Finding the biaxial strain in the (11-20) plane that gives Al2AsP (R3m) a chosen minimum direct gap

Target: a minimum direct gap of 2.589 eV for Al2AsP (R3m), within 0.010 eV. The setting to vary is the biaxial strain in the (11-20) plane. All runs use r2SCAN in GPAW. The structures used here come from an earlier relaxation with PBEsol. Only 0, +0.75, +1.5 and +2.25 % can be used. Other settings are not available for runs.

The opening run uses +2.25 %. It yields 2.407 eV.

No setting lies past the one used first. That first value was too low. The search can therefore move in one direction only. It moves to +0.75 %, which gives 2.565 eV.

The last step went the right way. It did not go far enough. The next run is at 0 %. It gives 2.623 eV.

No available setting reaches 2.589 eV within the tolerance. The target lies between the results of 0 % and +0.75 %, which are neighbours. Of these, +0.75 % is closer, at 2.565 eV. The line joining the two results meets the target at about +0.44 %.

The following table gathers every run from the text. Each appears in the order it was made.

| strain (%) | minimum direct gap (eV) |
|---|---|
| 2.25 | 2.407 |
| 0.75 | 2.565 |
| 0 | 2.623 |